For In2SeS (R3m), the number of layers is varied until the band gap lies within 0.050 eV of 1.191 eV. The band gap at each setting is calculated with PBE+D3(BJ) in VASP 6.6.1. Runs are available only at 1, 2, 3 and 4 layers.

At 3 layers, the starting point, the result is 0.900 eV.

The value falls short of the target. With a single point the direction is unknown, so the next run is at 1 layer, giving 1.720 eV.

With the target bracketed by 1 layer and 3 layers, the setting 2 layers between them comes next. It yields 1.164 eV.

The value falls inside the tolerance, and the search ends here.